We are looking for a crystal among 8 crystals of space group Im-3m that contain ruthenium with a maximum zone-centre phonon frequency without LO shift of 231 cm⁻¹, give or take 2 cm⁻¹. Each candidate is calculated in turn with SevenNet-l3i5 in SevenNet. We start from the volume per atom of the candidates, which earlier calculations have already provided.

| candidate | volume per atom (Å³) |
|---|---|
| Cu3Ru5 | 13.34 |
| Ni3Ru5 | 12.72 |
| Fe7Ru | 11.63 |
| Ti3Ru5 | 14.55 |
| Co7Ru | 11.11 |
| RuW7 | 16.07 |
| Rh3Ru5 | 14.00 |
| Ni7Ru | 11.18 |

The choice is guided by a trend seen in earlier results for crystals of space group Im-3m that contain ruthenium: the ones with a larger volume per atom mostly have a lower maximum zone-centre phonon frequency without LO shift.

We start with Ni7Ru, which gives 270 cm⁻¹. The result is above the target, so we move to a larger volume per atom and try Rh3Ru5, at 14.00 Å³. It gives 211 cm⁻¹. A linear estimate from the last two results points to a volume per atom of roughly 13.04 Å³. The closest remaining candidate is Cu3Ru5, at 13.34 Å³, which gives 232 cm⁻¹. This crystal meets the target of 231 cm⁻¹ within the tolerance, and the search ends.